# Finding the biaxial strain in the (001) plane that gives In6As4PN (Pmm2) the wanted mean nearest-neighbour distance

At which biaxial strain in the (001) plane does the mean nearest-neighbour distance of In6As4PN (Pmm2) reach 2.4423 Å, within 0.0020 Å? I answer this question with PBEsol calculations in VASP. For this question, I am limited to -2.4, -1.2, 0, +1.2 and +2.4 %.

The first run, at 0 %, gives 2.4497 Å. My result is too high at this point. Since stretching a crystal usually moves its atoms apart, the next setting should be -2.4 %. It gives 2.4345 Å. If I draw a straight line through the last two results, it meets the target near -1.2 %. I run the closest available setting, -1.2 %, and obtain 2.4421 Å. This is within the tolerance, so the search ends here.